# Progress on a search of crystals that contain zinc by minimum direct gap

We are looking for a crystal among 14 crystals that contain zinc whose minimum direct gap is 4.78 eV, to within 0.10 eV. Each candidate is calculated with MS2 in VASP, one after the other. Before these calculations, the structures had already been relaxed with PBEsol.

To guide the choice, the table gives the mean atomic mass of every candidate, which we already have.

```
candidate   structure  mean atomic mass (u)
Ba2ZnWO6        Fm-3m                  62.0
ZnSnP2          I-42d                  61.5
Zn2GeSnO6          R3                  41.8
ZnO         rock salt                  40.7
Zn4CdS5          P3m1                  53.4
Zn4CdS5           R3m                  53.4
ZnPb3S4          R-3m                 101.9
Ca2ZnCl2O2     I4/mmm                  35.5
Ba2ZnTeO6       Fm-3m                  56.4
ZnGa4CdO8       F-43m                  41.8
ZnIn4CdO8       F-43m                  54.6
MgZnAl4O8       F-43m                  23.3
Zn2NCl           P3m1                  45.1
Ba2ZnMoO6       Fm-3m                  53.2
```

Earlier results for crystals that contain zinc show that those with a higher mean atomic mass mostly have a smaller minimum direct gap. We use this to guide the choice of candidates.

1. The first candidate is Ba2ZnMoO6, and its minimum direct gap comes out as 2.59 eV.
2. That is too low, so the next candidate should have a lower mean atomic mass. We chose MgZnAl4O8, whose mean atomic mass is 23.3 u, and it gives 4.75 eV.

The result lies close enough to 4.78 eV, which makes this crystal the one we wanted. The search ended after two runs.